The question is at which pressure the maximum zone-centre phonon frequency without LO shift of FeNi (P4/mmm) reaches 270.7 cm⁻¹, within 3.0 cm⁻¹. I answered it with SevenNet-l3i5 calculations in SevenNet 0.13.0. I can only run the calculations at 0, 5, 10 and 15 GPa, so the answer has to come from one of those settings.

At 0 GPa the first calculation gives 235.9 cm⁻¹. A run at one limit of the range gave a value that is too low. The search can only move inward from there. Next comes 10 GPa, with a result of 268.7 cm⁻¹. That falls inside the tolerance, and the search took two runs in total.